Task: find the share of Cd replaced by Mg that brings the lattice parameter b of Cd6Te5Se (Cm) to 4.531 Å (tolerance 0.005 Å). Method: MACE-MPA-0+D3(BJ), program: MACE. Admissible settings: 0, 33.3, 50, 83.3 and 100 %. No intermediate values can be computed.

A first calculation at 0 % returns 4.575 Å.

The first run, made at the end of the available range, gave too high a value. This leaves the settings on one side only. Of these, 50 % is next, and it yields 4.532 Å.

This meets the target 4.531 Å within the tolerance. The search ends, having taken two runs.